Among 11 crystals that contain copper, which one reaches a minimum direct gap of 0.43 eV, to within 0.05 eV? Candidates are calculated one by one with r2SCAN+rVV10 in VASP. Structural relaxation was done beforehand with PBEsol. Each candidate's mean atomic mass is already available and appears in the table below.

```
candidate           mean atomic mass (u)
La4AlCuO8 (C2/m)                   55.30
Cu2O (Pn-3m)                       47.70
Cs2CuSbF6 (P4/mmm)                 56.51
AlInCu2O4 (P2/m)                   41.61
YGaCu2S4 (I-4)                     51.75
GaInCu2O4 (P2/m)                   46.95
La4InCuO8 (C2/m)                   61.57
GaCuTeS (R3m)                      73.23
YIn2Cu3O6 (C2/m)                   50.43
Cu2GeS3 (Cc)                       49.32
GaCuO2 (P6_3/mmc)                  41.32
```

For crystals that contain copper, earlier results suggest that a higher mean atomic mass mostly goes with a smaller minimum direct gap, and the choice of candidates follows this.

The calculation for YGaCu2S4, the first candidate, gives 1.67 eV. That is too high, so the next candidate should have a higher mean atomic mass: La4InCuO8, with 61.57 u. It gives 0.42 eV. That matches the target of 0.43 eV, and the search stops after two runs.